## Selecting a crystal with a prescribed effective electron mass from crystals of space group I-4m2

The task is to identify which of 8 crystals of space group I-4m2 reaches an effective electron mass of 0.45 mₑ within 0.02 mₑ. Calculations with r2SCAN+rVV10 in VASP treat one candidate at a time.

Earlier calculations give the minimum direct gap of each candidate, listed in the following table.

```
candidate,minimum direct gap (eV)
ZrGeO4,3.98
ZrHfGe2O8,4.84
AlB2PN2,1.56
Cd5TeSe4,0.86
Cd5Te3Se2,0.95
ZrHfO4,4.85
ZrTiO4,2.90
Mg4CdO5,2.32
```

Among crystals of space group I-4m2, a larger minimum direct gap mostly goes with a larger effective electron mass, according to earlier results. The search makes use of this.

The first candidate is ZrTiO4, with an effective electron mass of 0.80 mₑ.

Because the result is too high, Cd5TeSe4 is calculated next. Its minimum direct gap of 0.86 eV is smaller, and it yields 0.09 mₑ.

A straight line through the previous two results reaches the target at a minimum direct gap of about 1.89 eV. Calculating AlB2PN2, the closest remaining candidate at 1.56 eV, gives 0.35 mₑ.

A straight line through the last two results places the target at a minimum direct gap of about 1.83 eV. Of the remaining candidates, Mg4CdO5 comes closest with 2.32 eV, and it gives 0.40 mₑ.

After four runs, the search is closed without a result. The rule used to guide it, combined with the values found, requires a minimum direct gap between 2.32 eV and 2.90 eV, and none of the candidates not yet tried lies in that range. Of the crystals computed, Mg4CdO5 came closest, with 0.40 mₑ.